I went looking among 10 crystals of three elements for one with a band gap of 1.4 eV (tolerance 0.1 eV), running VASP with PBE0 on one candidate after another. All structures had been relaxed with PBE+D3(BJ) first, and I used them as they were.

The table below gives the mean atomic mass of each candidate, known before the search.

| candidate | structure | mean atomic mass (u) |
|---|---|---|
| LiInBr4 | Cmmm | 73.56 |
| Sb2SeS2 | Pnma | 77.32 |
| Bi3SbTe6 | R3m | 151.43 |
| Sb2Se2S | Pnma | 86.70 |
| Ga2TeSe | R3m | 86.50 |
| LaGaTe3 | P3m1 | 118.29 |
| Mg2SbBr | R3m | 62.57 |
| LaScTe3 | P3m1 | 113.33 |
| MgCd2Cl6 | P-31m | 51.31 |
| Hf2TeSe3 | P2_1/m | 120.25 |

I chose with one rule in mind: for crystals of three elements, earlier results show the mean atomic mass and the band gap mostly move in opposite directions, so a higher mean atomic mass points to a smaller band gap.

The first crystal I calculated was Sb2Se2S, which gave 2.1 eV. Too high. Next I took LaScTe3, whose mean atomic mass is higher (113.33 u), and got 2.4 eV. The result for LaScTe3 moved away from the target, against the rule of thumb, so the mean atomic mass clearly isn't all that counts. I carried on with the search. As the value exceeds the target, a candidate with a higher mean atomic mass is chosen, namely Hf2TeSe3 (120.25 u), which yields 0.0 eV. A linear estimate from the two latest results gives a mean atomic mass near 116.21 u. I picked LaGaTe3, whose mean atomic mass of 118.29 u is closest, and found 1.4 eV. So this one fits, and I did not need to look further.